Tuning the lattice parameter a of AlGaO3 (R3c) by share of Ga replaced by In

To establish the share of Ga replaced by In at which the lattice parameter a of AlGaO3 (R3c) equaled 5.0161 Å to within 0.0100 Å, a series of PBEsol calculations was run in Quantum ESPRESSO 7.5. Only the settings 0, 25, 50, 75 and 100 % were available for the calculations.

The search began at 75 %, which gave 5.0814 Å. The value so far was too high, so a second calculation was performed at 25 % to determine the direction. This gave 4.9498 Å. Drawing a straight line through the last two points gave an estimate of about 50 %. The nearest available setting was 50 %, which gave 5.0155 Å. This met the target of 5.0161 Å within the tolerance, completing the search after three runs.